## Search among films with (11-20) faces for a given ionisation energy

Which of these 15 films with (11-20) faces reaches an ionisation energy of 4.713 eV within 0.090 eV? Running them in turn with vdW-DF-cx in SIESTA. Geometry came from an earlier relaxation with PBEsol, not with the method used here.

Below is the band gap for every candidate, taken from earlier calculations.

<table>
<tr><th>candidate</th><th>crystal structure</th><th>film</th><th>band gap (eV)</th></tr>
<tr><td>GaInSb2(11-20)</td><td>R3m</td><td>4.5 Å</td><td>1.1</td></tr>
<tr><td>Hf2TiSi3C6(11-20)</td><td>–</td><td>10 Å, Ti at the surface</td><td>0.5</td></tr>
<tr><td>Al3As2P(11-20)</td><td>P3m1</td><td>9.9 Å</td><td>0.8</td></tr>
<tr><td>GaInSbAs(11-20)</td><td>P3m1</td><td>8.6 Å</td><td>1.2</td></tr>
<tr><td>MgZn2CdS4(11-20)</td><td>R3m</td><td>3.9 Å</td><td>3.1</td></tr>
<tr><td>SnPbSeS(11-20)</td><td>R3m</td><td>8.4 Å</td><td>0.9</td></tr>
<tr><td>LiNbO3(11-20)</td><td>R3c</td><td>7.7 Å</td><td>2.8</td></tr>
<tr><td>InAgO2(11-20)</td><td>R-3m</td><td>6.6 Å</td><td>0.6</td></tr>
<tr><td>In5SbP4(11-20)</td><td>R3m</td><td>4.2 Å</td><td>1.7</td></tr>
<tr><td>Y2SO2(11-20)</td><td>P-3m1</td><td>3.8 Å</td><td>2.7</td></tr>
<tr><td>Mg3P2(11-20)</td><td>P-3m1</td><td>12.4 Å</td><td>1.1</td></tr>
<tr><td>LiAlS2(11-20)</td><td>R3m</td><td>5.6 Å</td><td>1.9</td></tr>
<tr><td>B2PN(11-20)</td><td>R3m</td><td>8.7 Å</td><td>0.2</td></tr>
<tr><td>HfSiC2(11-20)</td><td>–</td><td>10 Å, Hf at the surface</td><td>0.8</td></tr>
<tr><td>AlGa4P5(11-20)</td><td>R3m</td><td>7.7 Å</td><td>1.2</td></tr>
</table>

Among films with (11-20) faces, earlier results link a larger band gap to a higher ionisation energy in most cases. The choice follows this.

First candidate: Hf2TiSi3C6(11-20). Ionisation energy: 3.850 eV. This is below the target, so a crystal with a larger band gap is next: AlGa4P5(11-20), with 1.2 eV. It gives 5.314 eV. Linear estimate for band gap: 0.9 eV. SnPbSeS(11-20) is closest among those left, with 0.9 eV. Value 4.420 eV. Under target, so larger band gap next. Candidate GaInSb2(11-20), band gap 1.1 eV. Result: 4.735 eV. So this crystal meets the target of 4.713 eV. Search finished after four runs.